A crystal with the wanted band gap among crystals of space group Cm that contain selenium

We go through 9 crystals of space group Cm that contain selenium one at a time, computing the band gap with RPBE+D3 in VASP 6.6.1, until one lands within 0.06 eV of 0.70 eV. Before these calculations, another method, PBE+D3(BJ), relaxes the crystal structures. The mean atomic mass is already known for every candidate:

```
candidate,mean atomic mass (u)
In6TeSe2S3,89.2
Si2SeS3,38.6
Bi2Sb2Te3Se3,128.1
P4Se3S3,45.7
Si2Se3S,54.2
GaInTeSe,97.8
Al6TeSe2S3,45.3
Ga3InSe4,80.0
Ga6TeSe2S3,66.7
```

Within crystals of space group Cm that contain selenium, earlier results show that a higher mean atomic mass mostly means a smaller band gap. The search relies on this rule for these crystals only.

First candidate: Si2Se3S. Its band gap comes out at 1.80 eV. Since the value is too high, we try GaInTeSe, which has a higher mean atomic mass (97.8 u). Result: 0.23 eV. The linear estimate from the last two results points to a mean atomic mass near 84.7 u. The closest remaining candidate is In6TeSe2S3, at 89.2 u. Result: 0.52 eV. From the last two results, a straight line places the target at a mean atomic mass of about 83.9 u. Ga3InSe4, with 80.0 u, lies closest and yields 0.69 eV. That settles it. This crystal is the one sought, found after four runs.